Which of 8 crystals of space group P6_422 has a minimum direct gap of 3.646 eV, within 0.300 eV? We calculate the minimum direct gap one candidate at a time with HSE06@PBE in GPAW. We used structures previously relaxed at the PBEsol level. The candidates and their known mean atomic mass are as follows.

```
candidate,mean atomic mass (u)
CO2,14.7
LuPO4,45.0
ZnS,48.7
ZnTe,96.5
CdTe,120.0
SiO2,20.0
MgTe,76.0
SnO2,50.2
```

In earlier results for crystals of space group P6_422, candidates with a higher mean atomic mass were mostly those with a smaller minimum direct gap. This informs which one we try next.

1. Our first calculation, for LuPO4, yields 7.193 eV.
2. The result is above the target. Next is ZnTe, with a higher mean atomic mass of 96.5 u, giving 1.280 eV.
3. A linear estimate from the last two points suggests a mean atomic mass near 75.9 u. Of those left, MgTe, at 76.0 u, comes closest and yields 2.598 eV.
4. Fitting a straight line to the last two results gives a mean atomic mass near 59.7 u. Running SnO2, at 50.2 u, yields 3.742 eV.

The search ends here, since this crystal is the one that matches 3.646 eV.